Which of 8 crystals of four elements has a band gap of 4.47 eV, to within 0.10 eV? The band gap is calculated for one candidate at a time, with HSE03 in VASP. The crystal structures had been relaxed with PBE before these calculations were carried out.

For every candidate, the mean atomic mass is already known and is given in the following table.

```
candidate          mean atomic mass (u)
NaLiNb2Se6 (R3)                      69
LiTa2AuO6 (R3)                       66
AlIn3Sb2P2 (Amm2)                    85
LiTa2CuO6 (R3)                       53
LaAgSO (I-4m2)                       74
LiTa2AgO6 (R3)                       57
NaLiTa2O6 (R3)                       49
Sr2HfTiO6 (I4/m)                     50
```

To guide the choice, we rely on earlier results for crystals of four elements: where the mean atomic mass is higher, the band gap is mostly smaller.

1. The first candidate is Sr2HfTiO6, whose band gap comes out at 3.92 eV.
2. Since the value is too low, we try NaLiTa2O6, whose mean atomic mass is lower at 49 u. The result is 4.50 eV.

That matches the target of 4.47 eV within the tolerance, and the search is complete after two runs.